HfTi3 (Imm2): reaching a target mean nearest-neighbour distance by varying the thickness of a film with (100) faces

This search concerns HfTi3 (Imm2). We want its mean nearest-neighbour distance to come to 2.815 Å, within 0.004 Å, by choosing the thickness of a film with (100) faces. Each setting is calculated with PET-OMat-S in UPET 0.3.1. Settings in between cannot be run. The allowed settings are 4.5, 6, 7.5 and 9 Å.

A first run at 9 Å gives 2.829 Å.
The first run sits at one end of the available settings. Its value is too high. Settings on one side remain to be tried. Next comes 6 Å, with a result of 2.813 Å.
This result matches 2.815 Å within the tolerance. So the search is complete.